We look for the biaxial strain in the (0001) plane at which GaInN2 (R-3m) has a shear modulus of 110.6 GPa, within 2.0 GPa. The runs use PBEsol in Quantum ESPRESSO. Calculations exist for -3, -2, -1 and 0 % and for no other settings.

We start at 0 %. The result is 91.8 GPa. The first run used an end setting and gave a value that was too low. Only settings on one side remain. The next is -2 %, which gives 122.3 GPa.

A linear estimate from the last two runs points to about -1.2 %. We run the nearest setting, -1 %, and get 109.7 GPa. This lies within the tolerance of the target. The search took three runs.